**A screen of crystals of two elements for a given mean nearest-neighbour distance**

Here we have 15 crystals of two elements. We want one whose mean nearest-neighbour distance is 2.369 Å, give or take 0.040 Å. The runs use PBEsol in VASP 6.6.1, one candidate at a time.

For each candidate we already know the mean atomic mass:

```json
[
  {"candidate": "InI (NiAs type)", "mean atomic mass (u)": 121},
  {"candidate": "MnSi2 (P4/mmm)", "mean atomic mass (u)": 37},
  {"candidate": "LiAs (NiAs type)", "mean atomic mass (u)": 41},
  {"candidate": "NaAs (P2_12_12_1)", "mean atomic mass (u)": 49},
  {"candidate": "TaCl4 (P4/mcc)", "mean atomic mass (u)": 65},
  {"candidate": "NaAg2 (cubic Laves)", "mean atomic mass (u)": 80},
  {"candidate": "CuSe (P4_2/mmc)", "mean atomic mass (u)": 71},
  {"candidate": "AlSb (Pa-3)", "mean atomic mass (u)": 74},
  {"candidate": "CaEu (P4/mmm)", "mean atomic mass (u)": 96},
  {"candidate": "CoRu3 (Pmm2)", "mean atomic mass (u)": 91},
  {"candidate": "CoSb2 (Pa-3)", "mean atomic mass (u)": 101},
  {"candidate": "CaCl2 (Pbcn)", "mean atomic mass (u)": 37},
  {"candidate": "In6Te7 (P2_1/m)", "mean atomic mass (u)": 122},
  {"candidate": "ZnCu (P4/mmm)", "mean atomic mass (u)": 64},
  {"candidate": "Si3Sn5 (P-43m)", "mean atomic mass (u)": 85}
]
```

Among crystals of two elements, a higher mean atomic mass mostly goes with a larger mean nearest-neighbour distance. Earlier results show this. It guides our choice.

1. First we calculate TaCl4. Its mean nearest-neighbour distance is 2.518 Å.
2. The value is above the target. Next comes NaAs, whose mean atomic mass is lower at 49 u. The result is 2.703 Å.
3. The rule of thumb did not work for NaAs. Its result lies further from the target. The mean atomic mass is only part of the story. We go on. Since the value lay above the target, the next candidate was MnSi2, which has a lower mean atomic mass of 37 u, and its calculation returned 2.330 Å.

With this crystal the search is complete.